### Locating the biaxial strain in the (10-10) plane that yields a desired maximum zone-centre phonon frequency without LO shift for BeO (wurtzite)

For BeO (wurtzite), we vary the biaxial strain in the (10-10) plane until the maximum zone-centre phonon frequency without LO shift matches 867.24 cm⁻¹ to within 2.00 cm⁻¹, calculated with PBEsol in VASP. No setting other than 0, +0.8, +1.6 and +2.4 % can be sampled.

At +2.4 %, the initial calculation yields 847.77 cm⁻¹. The opening run at the edge of the range produced a value that is too low. With one side excluded, the search continues at +0.8 %, which yields 863.54 cm⁻¹. Right direction, insufficient step: we continue to 0 % and obtain 871.44 cm⁻¹. No available setting meets the tolerance. The target 867.24 cm⁻¹ falls between the results for 0 % and +0.8 %, of which +0.8 % comes closest at 863.54 cm⁻¹, and a straight line between them reaches the target near +0.43 %.